The aim of this numerical experiment is to find, among 9 crystals of two elements, one whose minimum optical phonon frequency is 120 cm⁻¹ within 7 cm⁻¹. The minimum optical phonon frequency is calculated with r2SCAN in the unnamed plane-wave code, one candidate at a time. The following table lists the volume per atom of each candidate, as known from earlier calculations.

```
candidate	structure	volume per atom (Å³)
PdO	P4_2/mmc	12.506
NbCu2	Immm	13.697
VMo3	Immm	14.998
Al2O3	R-3c	8.496
Ge2Sn	P-3m1	26.882
CoSi2	fluorite	12.511
NiCu2	fluorite	13.167
CeO2	fluorite	13.393
Zr3Sn	Fm-3m	22.122
```

Earlier results for crystals of two elements show that those with a larger volume per atom mostly have a lower minimum optical phonon frequency, and this guides the choice of the next candidate. For CeO2, with which the search opens, the result is 268 cm⁻¹. The result is above the target, so we continue with Ge2Sn, a candidate with a larger volume per atom (26.882 Å³), and obtain 46 cm⁻¹. The straight line through the last two results hits the target near 22.386 Å³ in volume per atom. Of the crystals left, Zr3Sn is nearest, with 22.122 Å³. It comes out at 122 cm⁻¹. This crystal thus meets the target within the tolerance, which concludes the search after three runs.